Task: find the strain along [001] under uniaxial stress at which the volume per atom of RbNaLi2O2 (Pmn2_1) reaches 15.87 Å³ within 0.02 Å³, using PET-MAD-S 1.6 calculations in UPET. The available settings are -1.2, 0, +1.2 and +2.4 %, and no others.

At 0 %: 15.56 Å³. Stretching a crystal usually gives it more volume. With the value too low, the search moves to +2.4 %, which gives 15.87 Å³. This matches 15.87 Å³ within the tolerance. The search ends after two runs.